Goal: which of 11 crystals that contain nitrogen has a band gap of 4.02 eV, within 0.20 eV? Band gap calculated one candidate at a time, with r2SCAN in GPAW 26.7.0. Geometry came from an earlier relaxation with PBE, not with the method used here.

Table of candidates with their known mean atomic mass:

| candidate | structure | mean atomic mass (u) |
|---|---|---|
| Sc5InN6 | P2/m | 35.3 |
| In4AsN3 | Pmm2 | 72.0 |
| Al3InB2N6 | P3m1 | 25.1 |
| Cr2CN | P-3m1 | 32.5 |
| Al3InAs2N2 | P3m1 | 46.7 |
| GaIn3N4 | Pm | 58.8 |
| Al3AsN2 | P3m1 | 30.6 |
| Cs2Zn3SN2 | P6/mmm | 65.3 |
| AlB3N4 | P-43m | 14.4 |
| Al3BN4 | P-43m | 18.5 |
| ScAl4Ga2InN8 | I4mm | 32.5 |

We pick using a trend seen before in crystals that contain nitrogen. Those with a higher mean atomic mass mostly have a smaller band gap. The trend is not assumed beyond crystals that contain nitrogen.

First calculation, Sc5InN6: 0.95 eV. Under target, so lower mean atomic mass next. Candidate AlB3N4, mean atomic mass 14.4 u. Result: 4.16 eV. This is the crystal we were looking for. The search ends.